Goal: a mean nearest-neighbour distance of 2.594 Å (within 0.008 Å) for HfSnSe2S2 (single layer), to be reached by adjusting the share of S replaced by Te. All runs used RPBE in SIESTA. Only the settings 0, 25, 50, 75 and 100 % were available for runs.

A first calculation at 25 % gave 2.618 Å.

Too high. With only one point the direction was not known, so a second run followed at 0 %, giving 2.599 Å. The search ended here, since the result was inside the tolerance. Total: two runs.